We now ask at which strain along a shortest lattice vector under uniaxial stress the electron affinity of InS (single layer) reaches 4.011 eV, to within 0.009 eV, and we answer this with calculations using HSE06 in VASP 6.6.1. The starting point for these calculations was a set of structures already relaxed with PBEsol. The calculations, however, can be carried out only at -2.4, -1.2, 0, +1.2 and +2.4 %, so any answer has to come from among these settings.

Starting at 0 %, we obtain 4.059 eV. That lies above the target. With only one run we do not yet know which way to move, so we add a run at -1.2 %, which yields 4.015 eV. The result therefore lies close enough to the target of 4.011 eV, and we stop after two runs.